**Finding the biaxial strain in the (10-10) plane that gives Ti2O3 (R-3c) a prescribed volume per atom**

At what biaxial strain in the (10-10) plane does the volume per atom of Ti2O3 (R-3c) come to 10.429 Å³? A result within 0.020 Å³ is accepted, and each run is made with PBE in VASP 6.6.1. Only a limited set of settings is available for the calculations, namely -1, 0, +1 and +2 %.

A starting value of 10.549 Å³ is obtained at 0 %.

The next setting is fixed by the observation that stretching a crystal usually gives it more volume. As the present value is too high, the run is made at -1 %. It gives 10.437 Å³. This value is accepted, as it lies within the tolerance of the target.